The task is to find, among 11 films with (10-10) faces, a crystal with an electron affinity of 4.88 eV, within 0.08 eV. The electron affinity is computed for one candidate after another, using PBE in Quantum ESPRESSO 7.5.

For each candidate, the band gap is known from earlier work. We list them here.

```
candidate       crystal structure    film  band gap (eV)
InP(10-10)               wurtzite  10.9 Å            1.0
InN(10-10)               wurtzite  12.4 Å            0.2
Si5PbC6(10-10)               P31m  14.4 Å            1.6
CdS(10-10)                 P6_3mc   3.6 Å            1.8
CsInI2(10-10)               P-3m1  17.9 Å            2.5
Zn3Se2S(10-10)             P6_3mc   6.9 Å            1.9
MgO(10-10)               P6_3/mmc   9.1 Å            3.1
CsTlI2(10-10)               P-3m1   9.0 Å            3.0
InSb(10-10)              wurtzite   4.0 Å            1.1
Na2LiF3(10-10)              P-3m1  11.0 Å            5.1
Sc2GaN3(10-10)              P-3m1   5.5 Å            2.0
```

Earlier results for films with (10-10) faces show a trend. Those with a larger band gap mostly have a smaller electron affinity. We use this to guide the choice. A first calculation for Sc2GaN3(10-10) yields an electron affinity of 3.32 eV. The result falls short of the target. The next candidate should have a smaller band gap. We take InN(10-10), whose band gap is 0.2 eV, and obtain 4.92 eV. This is within the tolerance. So this crystal is the one we were looking for.